The aim of this series is to determine at which biaxial strain in the (0001) plane the band gap of LaCuO2 (R-3m) reaches 2.373 eV, within 0.020 eV. Calculations with rev-vdW-DF2 in CP2K are used to answer this. It should be noted that results can be obtained only at -2.4, -1.2, 0, +1.2 and +2.4 %.

The initial run was made at +1.2 % and produced 2.502 eV. To determine the direction of change, given that the value is too high, a second run was made at -1.2 %. It produced 2.734 eV. A straight line through the last two runs reaches the target at about +2.5 %. The nearest available setting is +2.4 %, which gave 2.377 eV. The tolerance is met, and the search is accordingly closed.